We seek a crystal among 9 crystals of three elements with a maximum zone-centre phonon frequency without LO shift of 319 cm⁻¹, within 20 cm⁻¹. The maximum zone-centre phonon frequency without LO shift is computed for one candidate at a time. The calculations use PET-OMat-S in UPET.

The volumes per atom below are taken from earlier calculations, one per candidate.

| candidate | structure | volume per atom (Å³) |
|---|---|---|
| Al2CoCu | Pmc2_1 | 12.716 |
| ZrVN2 | Imm2 | 10.595 |
| Zn2Ni6C | Fm-3m | 10.797 |
| Ni6Si2C | P-62m | 10.150 |
| MgBe2N2 | P-3m1 | 7.745 |
| CdPbSe2 | R3m | 34.641 |
| MnNiTe2 | R-3m | 20.831 |
| ZrCr2N3 | I4/mmm | 10.278 |
| Cu2SnSb | P-6m2 | 19.484 |

We limit the rule to crystals of three elements. For these, earlier results show that a larger volume per atom mostly means a lower maximum zone-centre phonon frequency without LO shift. The next candidate is chosen accordingly.

The first calculation is for ZrCr2N3. It yields 593 cm⁻¹. The value is too high. We choose Cu2SnSb, whose volume per atom is larger, at 19.484 Å³. It returns 217 cm⁻¹. This is too low. So a crystal with a smaller volume per atom comes next. That is Al2CoCu, with a volume per atom of 12.716 Å³. It gives 437 cm⁻¹. Final step: no candidate qualifies. The results so far call for a volume per atom between 12.716 Å³ and 19.484 Å³. The search rule points to the same range. None of the candidates not yet tried lies there. Of all three runs, the closest result was 217 cm⁻¹, for Cu2SnSb.